Here we look for a share of Si replaced by Ge that brings the density of SiO2 (Fd-3m) to 2.68 g/cm³. The tolerance is 0.03 g/cm³. The runs use rigid-ion Morse in LAMMPS. Pick from 0, 25, 50, 75 and 100 %. Those are the only settings we can run.

We start at 0 %. The result is 1.96 g/cm³. The first run sat at one end of the settings, and the value was too low. There is nowhere to go but the other way. So the next run uses 25 %, which gives 2.20 g/cm³. From the last two runs, a linear estimate puts the target at about 75 %. We take 75 %, the closest available. It gives 2.61 g/cm³. The last step helped but did not reach the target. We go further, to 100 %. It gives 2.78 g/cm³. Neither 75 % nor 100 % gives a result within the tolerance. These two settings sit next to each other, and 2.68 g/cm³ lies between what they give. So there is no setting left to try. The nearest result comes from 75 %: 2.61 g/cm³. Joining the two results with a straight line gives about 85 % for the target.

The table below lists all of these runs, in the order they were made.

```json
[
  {"share replaced (%)": 0, "density (g/cm³)": 1.96},
  {"share replaced (%)": 25, "density (g/cm³)": 2.20},
  {"share replaced (%)": 75, "density (g/cm³)": 2.61},
  {"share replaced (%)": 100, "density (g/cm³)": 2.78}
]
```